Choosing the strain along [0001] under uniaxial stress for a set transverse strain in Fe8Ni3Pt (P-3m1)

This search looks for the strain along [0001] under uniaxial stress that gives Fe8Ni3Pt (P-3m1) a transverse strain of 0.367 % ± 0.030 %. The runs are made with EAM in LAMMPS. The available settings are limited to -1.5, -0.75, +0.75 and +1.5 %.

The first run, at +1.5 %, gives −0.296 %. So far the value is too low. It is known that a crystal that is stretched in one direction usually shrinks across it. This points to −0.75 % as the next setting. The result is 0.171 %. A linear estimate from the last two runs puts the target at about −1.69 %. The closest setting on offer is −1.5 %. It gives 0.358 %. The target is met at −1.5 %, with 0.358 %. That took three runs.